**Biaxial strain in the (001) plane needed for a given in-plane stress in SiGe4Sn3 (P-43m)**

At what biaxial strain in the (001) plane does the in-plane stress of SiGe4Sn3 (P-43m) come to −1.26 GPa, within a tolerance of 0.20 GPa? Calculations with PBEsol in VASP 6.6.1 are used to find out. Calculations for this entry are available only at -2.4, -1.2, +1.2 and +2.4 %.

At −2.4 %, the starting point, the calculation yields −2.53 GPa. Given that more stretching needs more tensile stress, a result that is too low calls for a move toward +1.2 %. The run there gives 1.10 GPa. By a linear estimate from the last two runs, the target should lie near −1.1 %. Using the closest available setting, −1.2 %, gives −1.22 GPa. The result lies within the allowed deviation from the target, so the search ends after three runs.

All runs from the steps above are collected in the table below, kept in the order in which they were done.

| strain (%) | in-plane stress (GPa) |
|---|---|
| −2.4 | −2.53 |
| 1.2 | 1.10 |
| −1.2 | −1.22 |